**Required biaxial strain in the (110) plane for a target strain normal to the plane in Mg2NF (I4_1/amd)**

This memo tracks a search on Mg2NF (I4_1/amd). The biaxial strain in the (110) plane is varied until the strain normal to the plane is 0.449 % within 0.080 %. All runs use PBEsol in VASP 6.6.1. Runs are possible at -2, -1, +1 and +2 % only.

At -2 %, the first calculation gives 0.811 %. Current result: too high. From physics, a crystal that is stretched in a plane usually gets thinner across it. So the search moves to +1 %. Result: -0.367 %. The last two points, joined by a straight line, hit the target near -1.1 %. Next run: -1 %. Result: 0.393 %. That meets the target of 0.449 % within the tolerance. No further runs are needed.